At which share of Zn replaced by Mg does the Poisson's ratio of Zn3CdO4 (Amm2) come to 0.382, to within 0.002? Calculations with MACE-MPA-0 in MACE 0.3.16 are used to find out. Only the settings 0, 33.3, 66.7 and 100 % can be run.

A first calculation at 100 % yields 0.346. Starting from an end setting gave a result that is too low. The search therefore proceeds in the one direction left open, to 66.7 %, where the result is 0.366. The linear estimate is 40 %. The next run is therefore at 33.3 %, and it gives 0.373. Continuing in the same direction, a run at 0 % gives 0.381. The result is within the tolerance, so no further runs are needed. Total: four runs.

The table below gives the complete sequence of runs.

\begin{tabular}{lr}
\hline
share replaced (\%) & Poisson's ratio \\
\hline
100 & 0.346 \\
66.7 & 0.366 \\
33.3 & 0.373 \\
0 & 0.381 \\
\hline
\end{tabular}